Our aim is a volume per atom of 21.690 Å³ for ZnCu2GeSe4 (I-42m), within 0.030 Å³. The setting to vary is the biaxial strain in the (001) plane, and each run is a PBEsol calculation in CP2K. Runs can be done at -2, -1, 0, +1 and +2 %, but not at any setting in between or beyond.

The search begins at 0 %, with a result of 22.031 Å³. Physics helps here: stretching a crystal usually gives it more volume. As the current value is too high, we move to −2 %. The result is 21.682 Å³. That meets the target of 21.690 Å³. The search is complete after two runs. Between the runs, an interpolated estimate for exactly 21.690 Å³ is about −1.95 %.